Calculations with PBEsol in GPAW 26.7.0 are used to find, among 10 films with (010) faces that contain sulfur, a crystal whose ionisation energy equals 4.84 eV to within 0.06 eV. Only one candidate is calculated at a time.

Values of band gap from earlier calculations are given below for all candidates.

| candidate | crystal structure | film | band gap (eV) |
|---|---|---|---|
| MnSbS2Br(010) | C2/m | 3.8 Å | 1.0 |
| HfSnS3(010) | Pnma | 3.7 Å | 2.0 |
| Sn2Pb3S5(010) | C2/m | 8.8 Å | 0.5 |
| Zn2SeS(010) | Cm | 7.8 Å | 2.4 |
| GaAgSeS(010) | Cc | 4.1 Å | 2.3 |
| AgBi2S3Cl(010) | P2_1/m | 7.9 Å | 0.9 |
| ZnCd3Se2S2(010) | Cm | 6.2 Å | 2.0 |
| Ge3Sn2Te3S2(010) | Cm | 4.1 Å | 1.0 |
| GaInS3(010) | Cc | 6.7 Å | 1.6 |
| Ge2TeS(010) | Cm | 8.0 Å | 0.7 |

Candidates were chosen with reference to earlier results for films with (010) faces that contain sulfur, which show that a larger band gap mostly goes with a higher ionisation energy.

1. The calculation for HfSnS3(010), chosen as the first candidate, gives 6.27 eV.
2. Since the value is too high, the search moves to a smaller band gap. For Ge2TeS(010), with 0.7 eV, 4.84 eV is obtained.

As this value lies within the tolerance of the target, the search among the crystals was concluded with this candidate.